Among 13 crystals of space group C2/m, the search looks for one whose minimum direct gap comes to 1.161 eV, give or take 0.100 eV, calculating candidates one by one with WC in FLEUR MaX-R8.1. The structures themselves were not optimized in this step but had already been relaxed with PBEsol. The following table gives the known mean atomic mass for every candidate.

| candidate | mean atomic mass (u) |
|---|---|
| YAl2InN4 | 39.21 |
| K2MgHfO4 | 43.12 |
| NaAgO2 | 40.71 |
| KCu3S2 | 48.98 |
| NaCu3S2 | 46.29 |
| ScInCu2O4 | 43.86 |
| Sc3AlIn2N6 | 39.63 |
| Sc5InN6 | 35.30 |
| Si3GeO8 | 23.74 |
| Sc3Al2N5 | 25.89 |
| RbCu3S2 | 56.70 |
| YSc6InN8 | 36.59 |
| LiNbO3 | 29.57 |

The choice is guided by a trend seen in earlier results for crystals of space group C2/m: those with a higher mean atomic mass mostly have a smaller minimum direct gap.

The search starts with NaCu3S2, which gives 0.362 eV. Being too low, the result points towards a lower mean atomic mass, so NaAgO2 is tried next. Its mean atomic mass is 40.71 u, and it yields 1.093 eV. That falls inside the tolerance, so this is the crystal the search set out to find.